Goal: a strain normal to the plane of 2.492 % (within 0.200 %) for Ag3Sn (Pmmn), reached by changing the biaxial strain in the (100) plane. Calculations were done with PBEsol in the unnamed code. Calculations could be set up at -2, -1, +1 and +2 % and at no other settings.

The first run, at +1 %, gave -1.105 %. Because a crystal that is stretched in a plane usually gets thinner across it and the last result was too low, the next setting followed directly: -1 %. Its run gave 1.211 %.

The last two runs, joined by a straight line, pointed to about -2.1 %. The next run was at -2 %, the nearest available setting, and gave 2.507 %. This was within the tolerance, so the search ended after three runs.